**Finding a crystal with a set maximum gap near the Fermi level among point defects in crystals that contain gallium**

Candidates: 9 point defects in crystals that contain gallium. Target maximum gap near the Fermi level: 2.3 eV, within 0.1 eV. Method: PBE in Quantum ESPRESSO 7.5, one candidate at a time.

Each candidate has a distance to the site's neighbours from earlier calculations. These are listed below.

```
candidate,crystal structure,defect,mean distance to neighbours (Å)
ScAlGa2N4,P3m1,"Sn-doped, cell of 32 atoms",2.121
GaP,zinc blende,25% Se,2.588
ScGaIn2O6,R3,"Cd-doped, cell of 40 atoms",2.273
GaAl3N4,Pm,"O-doped, cell of 32 atoms",2.027
GaIn5P6,P3m1,6.67% Sn,2.582
AlGaInP3,P3m1,"S-doped, cell of 24 atoms",2.569
Al4GaInN6,P3m1,"Sc-doped, cell of 48 atoms",2.063
Al3GaIn2N6,P31m,"Zn-doped, cell of 36 atoms",2.043
GaBP2,R3m,"25% Si, +1% biaxial strain in the (0001) plane",2.287
```

The choice is guided by earlier results for point defects in crystals that contain gallium. There, a larger distance to the site's neighbours usually means a smaller maximum gap near the Fermi level. The first candidate is Zn-doped Al3GaIn2N6. Its maximum gap near the Fermi level comes out at 1.5 eV. The value lies below the target. A candidate with a smaller distance to the site's neighbours is needed. O-doped GaAl3N4, at 2.027 Å, gives 2.3 eV. This is the crystal sought. The search ends after two runs.